**Search for a wanted band gap among crystals of four elements**

Among 12 crystals of four elements, the task is to find one with a band gap of 3.519 eV, within 0.100 eV. The band gap is calculated with LDA in GPAW, one candidate at a time. The crystal structures had been relaxed with r2SCAN before these calculations were run.

Below is a table of the candidates and their known mean atomic mass.

```
candidate     structure  mean atomic mass (u)
BaAg2GeS4         I-42m                    69
Hg5PbSe3S3           Cm                   129
ZrTiWSi6             P2                    55
Al2GaInSb4           Cm                    91
Ba2SrTi3O9         Cmmm                    43
MgPb2TeO6         Fm-3m                    66
BaCaHf2O6          Pmm2                    63
Cs4GePb3Br12      Im-3m                   109
CsRb2ScF6          I4/m                    46
Mg3Zn2Cd3S8        C2/m                    50
SrZrAl2O6           R32                    33
HgPbSeS          P4/mmm                   130
```

In earlier results for crystals of four elements, the mean atomic mass and the band gap mostly move in opposite directions, so that a higher mean atomic mass tends to mean a smaller band gap. The candidates are picked with this in mind. The search begins with Ba2SrTi3O9. Its band gap is 1.721 eV. This is too low, so the next candidate has a lower mean atomic mass: SrZrAl2O6, whose mean atomic mass is 33 u. It gives 3.468 eV. The result lies within the tolerance, which makes this the crystal the search set out to find.